## Target band gap among crystals that contain gallium

We screen 14 crystals that contain gallium for a band gap of 1.35 eV, within 0.10 eV, calculating one candidate after another with SCAN0 in VASP 6.6.1. The calculations use structures relaxed with r2SCAN.

For all candidates, the mean atomic mass is known beforehand:

\begin{tabular}{lrr}
\hline
candidate & structure & mean atomic mass (u) \\
\hline
Al3GaSb4 & R3m & 80 \\
K2GaInS4 & I-4 & 49 \\
AlGaIn2As4 & P-4m2 & 78 \\
AlGaIn2P4 & P-4m2 & 56 \\
GaAl3As4 & R3m & 56 \\
GaN & wurtzite & 42 \\
Na2GaInS4 & I-4 & 45 \\
GaAlAs2 & P3m1 & 62 \\
GaInAu2S4 & I-4 & 88 \\
AlGaIn2Sb4 & P-4m2 & 102 \\
GaInAg2S4 & I-4 & 66 \\
GaAlN2 & Cm & 31 \\
Al2GaAs3 & P3m1 & 58 \\
Li2GaInS4 & I-4 & 41 \\
\hline
\end{tabular}

Among crystals that contain gallium, a higher mean atomic mass has mostly gone with a smaller band gap in earlier results. The search uses this as a guide.

The band gap of GaAlN2, the first candidate, comes out as 5.25 eV. The result is too high. Next is GaInAu2S4, whose mean atomic mass is higher (88 u), giving 1.41 eV. This is within tolerance of the target, 1.35 eV, so this crystal is the one sought. The search took two runs.